We search 11 crystals that contain gallium for an effective electron mass of 0.31 mₑ, with a tolerance of 0.01 mₑ, calculating one candidate at a time with PBEsol in VASP 6.6.1. The following table gives the band gap for each candidate, as found in earlier calculations.

```
candidate	band gap (eV)
Ga5BP6 (Cm)	1.06
Sc2AlGa3N6 (Cm)	2.38
YAl2GaO6 (R32)	2.67
GaInBN3 (Imm2)	1.05
GaInCdSe4 (P222)	0.84
Ga4AsP3 (I-42m)	1.29
AlGaCu2O4 (R-3m)	1.34
AlGa2BN4 (Amm2)	2.47
Zn6Al3GaO12 (Cm)	1.48
GaBTeO2 (Cc)	0.98
AlGaIn2O6 (Imm2)	2.16
```

In earlier results for crystals that contain gallium, crystals with a larger band gap have usually had a larger effective electron mass. The search makes use of this trend.

We start with GaInCdSe4. Its effective electron mass is calculated to be 0.12 mₑ. Since the value is too low, we try AlGaIn2O6, whose band gap is larger at 2.16 eV. The result is 0.31 mₑ. As this falls within the tolerance, the search ends with this crystal, after two runs in total.